### Matching a target band gap within a set of crystals that contain tellurium

Which of 13 crystals that contain tellurium has a band gap of 1.511 eV, within 0.060 eV? We calculate the band gap with HSE06 in the unnamed code, one candidate after another. For each candidate, the formation energy is already known from earlier calculations:

| candidate | structure | formation energy (eV/atom) |
|---|---|---|
| Mn3CdTe4 | P-43m | −0.69 |
| Mg2Zn3TeSe4 | R3m | −0.98 |
| HfTi2Te3 | P-62c | −0.75 |
| CdAu2SnTe4 | I-42m | −0.25 |
| Al2GaCd3Bi3Te3 | Cm | −0.31 |
| Ga2Ag2TeSe3 | C2 | −0.53 |
| ZnCu2GeTe3Se | P1 | −0.35 |
| Al2CuAsTe2 | I-4m2 | −0.53 |
| ZnInAsTe | R3m | −0.48 |
| MgZn2Hg2Te5 | I-4m2 | −0.55 |
| Li2HgPbTe4 | I-42m | −0.52 |
| HgCdTe2 | P3m1 | −0.44 |
| HgPb2Te2Se | I4/mmm | −0.32 |

Earlier results establish a rule that holds for crystals that contain tellurium: as the formation energy rises, the band gap mostly falls. This rule steers the search. We begin with ZnInAsTe, which gives 0.906 eV. To bring the result up, we take a crystal with a lower formation energy, namely Mn3CdTe4 at −0.69 eV/atom. Its result is 1.490 eV. The result matches the target within the tolerance, which identifies this crystal as the one sought.